Identifying a crystal among crystals that contain tin with a required bulk modulus

Among 8 crystals that contain tin, a crystal with a bulk modulus of 31.52 GPa, within 2.00 GPa, is sought. The candidates are calculated individually with rev-vdW-DF2 in Quantum ESPRESSO.

The table below lists the volume per atom of each candidate, taken from previous calculations.

<table>
<tr><th>candidate</th><th>structure</th><th>volume per atom (Å³)</th></tr>
<tr><td>SnPb3O6</td><td>R3</td><td>16.704</td></tr>
<tr><td>Si3SnO6</td><td>R3</td><td>13.210</td></tr>
<tr><td>SnSeS</td><td>P3m1</td><td>24.741</td></tr>
<tr><td>SnI4</td><td>P-43m</td><td>45.823</td></tr>
<tr><td>PtSnSe2S2</td><td>Cm</td><td>22.542</td></tr>
<tr><td>SnO</td><td>P4/nmm</td><td>17.954</td></tr>
<tr><td>SnCl4</td><td>P-43m</td><td>30.630</td></tr>
<tr><td>SnBr4</td><td>P-43m</td><td>36.452</td></tr>
</table>

In earlier results for crystals that contain tin, the volume per atom and the bulk modulus mostly move in opposite directions, so that a larger volume per atom tends to accompany a lower bulk modulus. This informs the choice of candidate.

The first candidate is SnBr4, with a bulk modulus of 6.10 GPa. The result is too low, so a crystal with a smaller volume per atom is taken next: PtSnSe2S2, with a volume per atom of 22.542 Å³. It gives 36.84 GPa. The straight line through the two most recent results reaches the target near a volume per atom of 24.949 Å³. SnSeS, with 24.741 Å³, is the closest candidate left. Its result is 34.00 GPa. Since the value exceeds the target, the next candidate has a larger volume per atom. This is SnCl4 (30.630 Å³), which yields 6.31 GPa. The search ends without a match. Based on the results so far and the rule guiding the search, the wanted crystal should have a volume per atom between 24.741 Å³ and 30.630 Å³, yet none of the untried candidates falls in that range. The closest result was that of SnSeS, at 34.00 GPa.